# Finding the thickness of a film with (11-20) faces that gives MgPbSeS (P-6m2) a chosen mean nearest-neighbour distance

SevenNet-0 calculations in SevenNet 0.13.0 are used to find the thickness of a film with (11-20) faces at which the mean nearest-neighbour distance of MgPbSeS (P-6m2) equals 2.668 Å to within 0.002 Å. Runs are available at 3.9, 5.9, 7.9 and 9.9 Å and at no other settings.

A first calculation at 5.9 Å returns 2.654 Å. This is too low. With a single run we cannot tell which direction to move, so a second run is made at 3.9 Å. It gives 2.629 Å. That moved away from the target. We therefore try 7.9 Å, on the opposite side, and get 2.657 Å. The change was in the right direction but too small. Going further, to 9.9 Å, gives 2.669 Å. That is within the tolerance, and the search stops here, after four runs in total.

Below is a summary of all runs described in this section, in the order in which they were carried out.

| thickness (Å) | mean nearest-neighbour distance (Å) |
|---|---|
| 5.9 | 2.654 |
| 3.9 | 2.629 |
| 7.9 | 2.657 |
| 9.9 | 2.669 |